# Adjustment of number of layers to reach a set electron affinity for HfSeS (P3m1)

The aim was to find the number of layers at which the electron affinity of HfSeS (P3m1) reached 4.67 eV, within 0.01 eV. This was determined by calculations with HSE06@PBE in GPAW. Structural relaxation had been carried out earlier with a different method, PBE+D3(BJ). The available settings were limited to 1, 2, 3 and 5 layers, and no runs were made at other values.

A first calculation at 5 layers yielded 4.73 eV. At the outermost setting, the first run had returned a value above the target. The search continued on the one remaining side with 2 layers, which gave 4.67 eV. The target of 4.67 eV was thereby met within the tolerance, and the search ended after two runs.